Target: a density of 5.588 g/cm³ for AlGa5N6 (Cm), within 0.010 g/cm³. Setting to vary: biaxial strain in the (001) plane. Each value is calculated with SevenNet-l3i5 in SevenNet 0.13.0. Runs are possible only at -3.6, -2.4, -1.2 and 0 %.

The first run is at −2.4 %. It gives 5.680 g/cm³. The value so far is too high. Since stretching a crystal usually lowers its density, the next setting is 0 %. It gives 5.511 g/cm³. From the last two runs, a linear estimate gives about −1.1 %. The closest setting we can use is −1.2 %. This gives 5.594 g/cm³. That is close enough to 5.588 g/cm³. We stop here.